I ask which of 9 films with (11-20) faces that contain phosphorus has a work function of 4.105 eV, within 0.050 eV, and calculate the work function one candidate at a time with PBE in VASP. I start from the mean nearest-neighbour distance values of the candidates, known from earlier calculations and collected in the following table.

| candidate | crystal structure | film | mean nearest-neighbour distance (Å) |
|---|---|---|---|
| TaNbAsP(11-20) | P3m1 | 10.1 Å | 2.5212 |
| GaAuAsP(11-20) | R3m | 3.9 Å | 2.3537 |
| InBPN(11-20) | R3m | 5.1 Å | 1.7534 |
| B2SbP(11-20) | P3m1 | 5.2 Å | 1.9871 |
| InSb2P3(11-20) | P-6m2 | 7.0 Å | 2.5190 |
| In2SbP(11-20) | – | 8 Å, P at the surface | 2.7539 |
| Ga2SbP(11-20) | R-3m | 7.4 Å | 2.5687 |
| Ta2AsP(11-20) | P-6m2 | 6.7 Å | 2.5064 |
| AlB2P3(11-20) | P3m1 | 5.1 Å | 2.0069 |

Earlier results for films with (11-20) faces that contain phosphorus show that those with a larger mean nearest-neighbour distance mostly have a smaller work function. I use this trend to guide the choice of the next candidate.

I start with Ta2AsP(11-20), whose work function comes out as 4.426 eV. Too high. A crystal with a larger mean nearest-neighbour distance comes next, namely In2SbP(11-20) at 2.7539 Å, which gives 4.091 eV. This crystal is the one sought, as its value is close enough to 4.105 eV to meet the tolerance.